The density of crystals of two elements and the search for a target value

For a set of 12 crystals of two elements, the task is to find one with a density of 5.04 g/cm³, within 0.30 g/cm³. Candidates are calculated one by one with AM05 in SIESTA. Each candidate's mean atomic mass is known in advance and is given in the following table.

| candidate | structure | mean atomic mass (u) |
|---|---|---|
| Al3Ag | I4/mmm | 47.2 |
| ZrC | P6_3mc | 51.6 |
| LiLa3 | Cu3Au type | 105.9 |
| LiGe | Immm | 39.8 |
| Cu5Sn | R32 | 72.7 |
| BSb | wurtzite | 66.3 |
| InAg5 | P-62m | 109.0 |
| NiSi | Pmmn | 43.4 |
| Si5Ge | I-4m2 | 35.5 |
| Y2Zn17 | R-3m | 67.9 |
| Ti2N | I4_1/amd | 36.6 |
| NiW | P4/mmm | 121.3 |

Earlier results for crystals of two elements show that those with a higher mean atomic mass mostly have a higher density. This was used to guide the choice of the next candidate.

The first candidate is Y2Zn17, and its density comes out as 7.67 g/cm³. This is too high, so a crystal with a lower mean atomic mass is next: Al3Ag, whose mean atomic mass is 47.2 u. It gives 4.80 g/cm³. This crystal is therefore the one the search was looking for.